Screening crystals that contain aluminium by minimum direct gap

We search 12 crystals that contain aluminium for a minimum direct gap of 1.72 eV, within 0.10 eV, calculating one candidate at a time with PBE0 in PySCF. Before these calculations, we relax the crystal structures with PBE.

The mean atomic mass is known for all candidates. The table collects it.

| candidate | structure | mean atomic mass (u) |
|---|---|---|
| AlB3P4 | P-43m | 23 |
| AlIn2As2P | I-4m2 | 73 |
| YAl2GaN4 | Cmmm | 34 |
| AlGaCu2O4 | P-3m1 | 36 |
| GaAlN2 | P-4m2 | 31 |
| AlInP2 | P-4m2 | 51 |
| Al3SbAs2 | P3m1 | 59 |
| Al2InSb3 | P3m1 | 89 |
| Al2In2Sb2AsP | Pmm2 | 79 |
| Al2SbAs | P-4m2 | 63 |
| GaAlSb2 | P3m1 | 85 |
| Al2SbAs | P3m1 | 63 |

For crystals that contain aluminium, earlier results link a higher mean atomic mass to a smaller minimum direct gap in most cases. We let this steer the search. The first candidate is AlB3P4. It gives 2.59 eV. That is too high, so we turn to a crystal with a higher mean atomic mass: AlGaCu2O4, with 36 u. It gives 4.60 eV. Contrary to the rule of thumb, AlGaCu2O4 takes us further from the target. Clearly, the mean atomic mass is not all that counts. Since the value lies above the target, we move to a higher mean atomic mass and take GaAlSb2, at 85 u. It yields 1.26 eV. We fit a straight line to the last two results and read off a mean atomic mass of about 78 u. Next is Al2In2Sb2AsP, whose mean atomic mass of 79 u is closest. It gives 1.43 eV. Joining the last two results with a straight line, we expect the target near a mean atomic mass of 69 u. The nearest candidate left is AlIn2As2P, with 73 u. It yields 1.74 eV. So this is the crystal we want. The search takes five runs in total.